**Choosing the strain along [11-20] under uniaxial stress that gives Ga2InN3 (P-3m1) its target band gap**

Task: determine the strain along [11-20] under uniaxial stress for which the band gap of Ga2InN3 (P-3m1) equals 1.191 eV to within 0.010 eV, using HSE06@PBE calculations in GPAW 26.7.0. All structures were first relaxed using PBE. The runs are restricted to -2, -1, 0, +1 and +2 %, and no other settings are available.

Starting at -2 %, the calculation gives 1.313 eV. The first run, at the outermost setting, gave a value that is too high. With that, the search can only move in one direction. Next comes -1 %, with a result of 1.291 eV. Not far enough yet. Going on to 0 % gives 1.266 eV. Linearly, the target would lie at about +3.0 %. The closest setting available is +2 %. It gives 1.109 eV. A straight line through the two latest results meets the target near +1.0 %, so the next run is at +1 %: 1.189 eV. The result agrees with the target of 1.191 eV within the tolerance, so no further runs are needed.

The table below lists every run described above, in the order in which it was carried out.

| strain (%) | band gap (eV) |
|---|---|
| -2 | 1.313 |
| -1 | 1.291 |
| 0 | 1.266 |
| 2 | 1.109 |
| 1 | 1.189 |